We have 8 crystals that contain magnesium and want the one with an elastic constant C13 of 20.22 GPa, allowing 2.00 GPa. The elastic constant C13 is calculated with PET-OMat-S in UPET 0.3.1 for one candidate at a time.

From earlier calculations we already know the mean nearest-neighbour distance of every candidate. Here they are:

| candidate | structure | mean nearest-neighbour distance (Å) |
|---|---|---|
| Mg2CoAg | P4/mmm | 2.701 |
| Mg2Cd3SeS4 | R3m | 2.536 |
| MgZn3Te2Se2 | P3m1 | 2.570 |
| Mg2Zn2HgTe5 | R3m | 2.744 |
| Mg3CdO4 | P3m1 | 2.015 |
| MgHg3Te2Se2 | P3m1 | 2.758 |
| MgTe | R3m | 2.819 |
| MgCd3SeS3 | P3m1 | 2.548 |

Earlier results tell us something useful here: among crystals that contain magnesium, the elastic constant C13 is mostly lower when the mean nearest-neighbour distance is larger. The choice of candidates follows this trend.

Our first run is for Mg2Cd3SeS4, which gives 34.51 GPa. That is too high, so the next candidate should have a larger mean nearest-neighbour distance: Mg2CoAg, with 2.701 Å. It gives 65.11 GPa. With Mg2CoAg, the result moved the wrong way. The rule of thumb does not always hold, so other things besides the mean nearest-neighbour distance matter. The search continues. Since we are above the target, we move to a larger mean nearest-neighbour distance and try MgTe, with a mean nearest-neighbour distance of 2.819 Å. This gives 21.51 GPa. That meets the target of 20.22 GPa within the tolerance, so this is the crystal we wanted.